### A scan over the pressure to reach a wanted lattice parameter a for WMoN2 (P-3m1)

This search asks which pressure gives WMoN2 (P-3m1) a lattice parameter a of 2.8114 Å, within 0.0020 Å. The calculations are done with AM05 in VASP 6.6.1. Runs can be done at 0, 4, 8 and 16 GPa, but not at any setting in between or beyond.

At 0 GPa, the first result is 2.8231 Å.

Physics helps here: pressure usually shortens the lattice parameters. As the current value is too high, we move to 8 GPa. The result is 2.8029 Å.

Drawing a straight line through the last two points puts the target near 4.6 GPa, so we run at 4 GPa, the closest setting available, and get 2.8127 Å.

This result is close enough, so no further runs are needed.